# Identifying a crystal with a specified formation energy among crystals of 5 elements

The question is which of 8 crystals of 5 elements has a formation energy within 0.0900 eV/atom of -2.3481 eV/atom. PBEsol calculations in the unnamed code are done for one candidate at a time. Values of the volume per atom from earlier calculations are available for the candidates and are summarised below.

| candidate | structure | volume per atom (Å³) |
|---|---|---|
| Co3Ni3Sn4Te2S2 | Cm | 16.67 |
| Zr2Hf4TiIrSi8 | Pm | 16.15 |
| Ba2SrTi4PbO12 | I4/mmm | 12.21 |
| AlGaIn2As2P2 | Fmm2 | 23.96 |
| HfMn3Fe3Si5Ge | P1 | 12.32 |
| Sr2MnGaO5F | Pmmm | 11.32 |
| Ga4In8Sb10PN | P3m1 | 30.12 |
| KLi3Tl2I3Br3 | Cm | 29.84 |

Among crystals of 5 elements, a larger volume per atom has mostly gone together with a higher formation energy in earlier results, and the choice was made accordingly.

The search begins with Ba2SrTi4PbO12, which gives -3.0171 eV/atom.

The value is under the target. Next is Co3Ni3Sn4Te2S2, whose volume per atom is larger, at 16.67 Å³. The result is -0.2581 eV/atom.

A straight line through the last two results puts the target at a volume per atom of about 13.29 Å³. Of the crystals left, HfMn3Fe3Si5Ge comes nearest, at 12.32 Å³, and gives -0.5385 eV/atom.

Based on the results and the rule used to guide the search, the crystal sought should have a volume per atom between 12.21 Å³ and 12.32 Å³. None of the remaining candidates falls within these limits, so the search was stopped. The nearest value came from Ba2SrTi4PbO12 (-3.0171 eV/atom).